### A prescribed mean nearest-neighbour distance for KMnF3 (cubic perovskite) and the biaxial strain in the (001) plane required to reach it

Calculations with PBEsol, performed with GPAW 26.7.0, are used to establish at which biaxial strain in the (001) plane the mean nearest-neighbour distance of KMnF3 (cubic perovskite) comes to 2.2492 Å within 0.0020 Å. The settings open to calculation are restricted to -2, -1, 0, +1 and +2 %.

At 0 %, the first run yields 2.2644 Å. Because the current result is too high and stretching a crystal usually moves its atoms apart, the search proceeds to -1 %. The value found there is 2.2490 Å. The deviation from the target of 2.2492 Å is within the tolerance, so the search stops here, after two runs in all. Interpolated between the runs, the setting for exactly 2.2492 Å is about -0.99 %.